### Finding the biaxial strain in the (001) plane that gives Pb2ClOF (Cmme) a target mean nearest-neighbour distance

For Pb2ClOF (Cmme), which biaxial strain in the (001) plane brings the mean nearest-neighbour distance to 2.5591 Å, within 0.0004 Å? Each trial is a MACE-MPA-0 calculation in MACE. The available settings are 0, +0.8, +1.6 and +2.4 %. There are no runs at any other setting.

First run, at 0 %: 2.5513 Å. The value so far is too low. Since stretching a crystal usually moves its atoms apart, the next setting to try is +1.6 %, on the side that this points to. It gives 2.5565 Å. On a straight line through the last two results, the target sits at about +2.40 %. At +2.4 %, the nearest setting, we get 2.5593 Å. That is close enough to 2.5591 Å, within the tolerance, so the search ends after three runs.

Written out in one place, the runs above in the order they were made:

| strain (%) | mean nearest-neighbour distance (Å) |
|---|---|
| 0 | 2.5513 |
| 1.6 | 2.5565 |
| 2.4 | 2.5593 |